This section describes how I searched 13 crystals that contain sulfur for an effective hole mass of 0.78 mₑ (within 0.04 mₑ), computing the effective hole mass for each candidate in turn with LDA in SIESTA 5.4.2. I took the geometries from a prior relaxation with r2SCAN+D3(BJ).

The table below gives the minimum direct gap of every candidate, taken from earlier calculations.

| candidate | structure | minimum direct gap (eV) |
|---|---|---|
| HfSeS | C2/m | 0.512 |
| Ga7InSe7S | P3m1 | 0.740 |
| Mo4Te3SeS4 | Pm | 1.060 |
| GaInS2 | P3m1 | 0.924 |
| WMo3S8 | Imm2 | 1.499 |
| PtSn2Se2S4 | C2/m | 1.058 |
| Al4Se3S | P3m1 | 2.029 |
| ZrPtSe2S2 | Pm | 0.603 |
| H2C4SN | P2_1/c | 2.831 |
| Bi4Te3S3 | R3m | 0.382 |
| WMoSeS3 | Cm | 1.646 |
| Sb4Se3S3 | Pmn2_1 | 1.002 |
| Zr2PtSnS8 | C2/m | 0.830 |

Earlier results for crystals that contain sulfur show that those with a larger minimum direct gap mostly have a larger effective hole mass. I used this to guide the choice of the next candidate. The first candidate is WMo3S8, whose effective hole mass comes out as 0.72 mₑ. The value is below the target. Moving to a larger minimum direct gap, I calculated WMoSeS3, whose minimum direct gap is 1.646 eV, and found 0.75 mₑ. This crystal is therefore the one I was looking for.